The target is a volume per atom of 17.233 Å³ for ReMo3S8 (Imm2), within 0.050 Å³. We calculate with rev-vdW-DF2 in VASP to locate the biaxial strain in the (010) plane that gives it. Runs are available at -2, -1, 0, +1 and +2 % and at no other setting.

We start at 0 % and obtain 17.750 Å³. With the value too high, the study turns to the side that the physics favours, because stretching a crystal usually gives it more volume. It runs -1 % and obtains 17.491 Å³. The last two runs define a straight line that hits the target at about -2.0 %. We calculate at the nearest available setting, -2 %, which gives 17.229 Å³. The result lies within the tolerance, which ends the search after three runs.